Using PBEsol in Quantum ESPRESSO 7.5, I searched for the share of Ti replaced by Zr at which the bulk modulus of TiB2 (P6/mmm) equals 252 GPa, within a tolerance of 1 GPa. Runs are possible only at the following settings: 0, 33.3, 66.7 and 100 %.

The starting point was 33.3 %, where the result was 257 GPa. The result is too high, but a single run cannot indicate the direction. A second run at 100 % gave 250 GPa. Drawing a straight line through the last two results, one arrives at about 81 %. The closest setting available is 66.7 %, and it gave 253 GPa. The target is therefore reached at 66.7 %, where the value is 253 GPa. This required three runs.